The Fermi velocity of MoN (NiAs type) was to be brought to 7.141 ×10⁵ m/s, within 0.005 ×10⁵ m/s, by choosing the biaxial strain in the (10-10) plane. Each run used PBEsol in VASP 6.6.1. Runs were possible only at -2.4, -1.6, -0.8 and 0 %.

The first run, at 0 %, gave 7.085 ×10⁵ m/s.

Since the opening run sat at the edge of the available settings and came out too low, only one direction was left to search. -0.8 % followed and returned 7.138 ×10⁵ m/s. The result fell inside the tolerance, so no further runs were made. The search took two runs.